# Finding the biaxial strain in the (100) plane that gives W3Mo2N5 (Cm) a chosen in-plane stress

The aim is to find the biaxial strain in the (100) plane at which the in-plane stress of W3Mo2N5 (Cm) reaches -3.2 GPa, within 0.6 GPa. Calculations with r2SCAN in the unnamed plane-wave code answer this. The available runs cover the settings -1, -0.5, +0.5 and +1 %. No other setting can be run.

The first run, at -1 %, gives -6.3 GPa. It is known that more stretching needs more tensile stress. With the current value too low, this fixes the side on which the next setting lies. The run at +0.5 % gave 2.7 GPa.

The last two runs suggest, by a linear estimate, a setting of about -0.48 %. The closest available one is -0.5 %. It gives -3.1 GPa. The target of -3.2 GPa is met at -0.5 %, where the result is -3.1 GPa.